The aim is a crystal with a band gap of 1.15 eV, within 0.10 eV, chosen from 12 crystals of space group P3m1. Candidates are calculated one by one with HSE06 in VASP. The crystal structures had been relaxed beforehand with a different method, PBE. The following table gives the mean atomic mass of the candidates, which is known beforehand.

```
candidate,mean atomic mass (u)
ScCuS2,43.2
ZnCd3Sn2Se5S,88.9
LaAgTeO,97.6
MgZn2Cd3Se2S4,64.9
GaIn2SbP2,80.5
Al3InAs2N2,46.7
ScAlGa2N4,33.4
LaFeO3,48.6
LaAgSeO,85.4
Ba2SO,80.7
GaInBiP,106.1
LaAgSO,73.7
```

I rely on a pattern seen earlier for crystals of space group P3m1: those with a higher mean atomic mass mostly show a smaller band gap.

For ScAlGa2N4, the first candidate, I find 3.55 eV. Too high, then. I move to LaAgSO, whose mean atomic mass is higher at 73.7 u, and get 1.10 eV. This is close enough to the target of 1.15 eV, so I stop here with this crystal after two runs.